The task in this exercise is to find the biaxial strain in the (0001) plane that brings the minimum direct gap of Ge3N4 (P6_3/m) to 1.40 eV, to within 0.03 eV, using PBE as implemented in GPAW. Calculations are available only at the following settings: -1, 0, +1 and +2 %.

A first calculation at −1 % returns 2.07 eV. Our first choice was an extreme setting, and it produced a value that is too high. Only one side of the range is left to search. Running 0 % gives 1.86 eV. From a linear estimate based on the last two results, the target lies near +2.2 %. At +2 %, the closest setting, the result is 1.38 eV. We have reached the target of 1.40 eV within the tolerance, so we stop.